The question is at which strain along [010] under uniaxial stress the transverse strain of Zn3TeSeS (Imm2) reaches 0.438 %, within 0.080 %. We answer it with PET-MAD-S 1.6 calculations in UPET 0.3.1. The available runs are at -3, -1.5, +1.5 and +3 % only.

The first run, at +3 %, gives -0.820 %.

The current value is too low, and a crystal that is stretched in one direction usually shrinks across it. So the next run uses +1.5 %. The result is -0.399 %.

A linear estimate through the last two runs points to about -1.5 %. We run the nearest setting, -1.5 %, and obtain 0.442 %.

The result matches 0.438 % within the tolerance, which ends the search after three runs.